Target volume per atom of Al5GaAs6 (C2/m): scan over share of As replaced by P

We searched for the share of As replaced by P that brought the volume per atom of Al5GaAs6 (C2/m) to 18.86 Å³, within 0.10 Å³, using PBE calculations in the unnamed plane-wave code. Runs were limited to 0, 16.7, 66.7, 83.3 and 100 %, and the answer was sought among these settings only.

We started at 16.7 %, which gave 18.40 Å³.
The value was below the target. Since a single run gave no direction, we tried 83.3 % next, which gave 16.82 Å³.
That moved away from the target, and we turned to the other side with a run at 0 %, which gave 18.81 Å³.
That result was close enough to 18.86 Å³, so the search stopped after three runs.